For MgI2 (CdI2 type), we look for the biaxial strain in the (0001) plane that brings the maximum zone-centre phonon frequency without LO shift to 266 cm⁻¹, to within 1 cm⁻¹, using PBE+D3(BJ) calculations in GPAW. The available settings are limited to -1.2, 0, +1.2 and +2.4 %.

The first run, at +1.2 %, gives 259 cm⁻¹.

The value is too low so far. One run is not enough to tell which direction helps, so we try 0 % next, which gives 266 cm⁻¹.

Close enough to 266 cm⁻¹, so no further runs are needed.